### Matching a prescribed heat capacity at 300 K within crystals of space group P4/mmm

This section identifies which of 11 crystals of space group P4/mmm has a heat capacity at 300 K of 25.6 J/(K·mol of atoms), within 0.1 J/(K·mol of atoms). The heat capacity at 300 K is calculated for one candidate at a time with PBEsol in VASP. Each candidate's volume per atom has been determined in earlier calculations. The values are as follows.

| candidate | volume per atom (Å³) |
|---|---|
| CaPb | 28.708 |
| ZnPt | 13.981 |
| HfTa3C4 | 11.231 |
| Mg4SiGe | 21.252 |
| TaNbW2 | 16.497 |
| CsKBr2 | 41.956 |
| Na2IBr | 29.503 |
| TaPt | 15.874 |
| Mg4SiSn | 23.223 |
| TiGa | 15.082 |
| Hg2Ir | 21.146 |

The choice of candidates rests on a trend seen in earlier results for crystals of space group P4/mmm, where a larger volume per atom mostly comes with a higher heat capacity at 300 K.

The initial calculation, for Mg4SiSn, yields 23.5 J/(K·mol of atoms).

Since the result is too low, Na2IBr is chosen next for its larger volume per atom (29.503 Å³). Its calculation yields 26.3 J/(K·mol of atoms).

Following a straight line through the two most recent results leads to a volume per atom near 27.933 Å³. The next candidate is therefore CaPb, at 28.708 Å³, giving 25.7 J/(K·mol of atoms).

CaPb meets the target with 25.7 J/(K·mol of atoms), after three runs.